A crystal with a chosen estimated Vickers hardness among crystals that contain indium

I ask which of 12 crystals that contain indium has an estimated Vickers hardness of 3.2 GPa, within 0.1 GPa, and calculate the estimated Vickers hardness for one candidate at a time with MACE-MPA-0 in MACE 0.3.16. The formation energy of each candidate is known from earlier calculations and is listed below.

| candidate | structure | formation energy (eV/atom) |
|---|---|---|
| AlGaInP3 | P3m1 | −0.401 |
| In8AsP7 | R3 | −0.089 |
| GaIn6P7 | R3 | −0.253 |
| Al3GaInN5 | R3m | −0.909 |
| Ga3InSbAs2P | Pm | −0.225 |
| Al8In2As5P5 | Cm | −0.480 |
| In4SbAs3 | P-43m | −0.200 |
| GaIn5SbAs5 | P3m1 | −0.233 |
| AlGa2In3Sb6 | P31m | −0.133 |
| In4BAsP4 | Imm2 | −0.027 |
| Al3InSb3As | R3m | −0.195 |
| GaIn3As3N | Pmm2 | −0.070 |

The choice is guided by a trend seen earlier for crystals that contain indium. Where the formation energy is higher, the estimated Vickers hardness is mostly lower.

I start with Al3InSb3As and obtain 3.6 GPa.

Since the result lies above the target, I choose a candidate with a higher formation energy. It is AlGa2In3Sb6 (−0.133 eV/atom), and the result is 3.2 GPa.

This crystal fits 3.2 GPa, and it ends the search after two runs.